Tuning the volume per atom of VO2 (rutile) by adjusting the strain along [100] under uniaxial stress

For VO2 (rutile), the aim is a volume per atom of 9.660 Å³ within 0.004 Å³. The strain along [100] under uniaxial stress is varied, and each setting is calculated with PBEsol in VASP 6.6.1. The available settings for this search are -2, -1, 0, +1 and +2 %, so the answer has to be taken from these alone.

A first calculation at -2 % gives a value of 9.591 Å³. With the value too low, the choice of the next setting follows from the fact that stretching a crystal usually gives it more volume. Accordingly, 0 % is tried next, and it yields 9.640 Å³. Based on a linear estimate through the last two runs, the target should lie at about +0.8 %. At +1 %, the nearest available setting, the result is 9.658 Å³. The search is therefore complete after three runs.